# A search of films with (010) faces for a prescribed ionisation energy

Among 10 films with (010) faces, one is sought whose ionisation energy equals 6.53 eV to within 0.06 eV. Candidates are calculated in turn with PBEsol, using VASP.

The band gap of each candidate, known from earlier calculations, is listed in the table below.

| candidate | crystal structure | film | band gap (eV) |
|---|---|---|---|
| In6AsP5(010) | Cm | 6.3 Å | 0.43 |
| BiSbTe2S(010) | Pm | 10.5 Å | 0.53 |
| Ga2AsP(010) | Cm | 17.6 Å | 1.11 |
| Al2In3SbAs4(010) | Cm | 8.5 Å | 1.00 |
| SiGeO4(010) | P2_1/c | 4.3 Å | 3.16 |
| Pb3TeSe2(010) | P2_1/m | 6.6 Å | 0.48 |
| SrSnS3(010) | Pnma | 3.9 Å | 2.58 |
| Al2GaIn2P5(010) | Cm | 4.0 Å | 1.91 |
| LiInSe2(010) | Pna2_1 | 4.2 Å | 2.28 |
| Y2Hf2O7(010) | C2/m | 4.7 Å | 3.19 |

The choice follows a trend seen in earlier results for films with (010) faces, in which a larger band gap mostly goes with a higher ionisation energy.

1. The first calculation concerns Al2In3SbAs4(010), and the result is 5.05 eV.
2. A larger band gap is called for, as the last value was too low. For LiInSe2(010), with a band gap of 2.28 eV, the calculation gives 6.19 eV.
3. According to a linear estimate, a band gap of approximately 2.66 eV should meet the target. The nearest of the remaining crystals is SrSnS3(010), whose band gap is 2.58 eV, and the calculation gives 6.52 eV.

This crystal is the one sought, and the search concludes after three runs.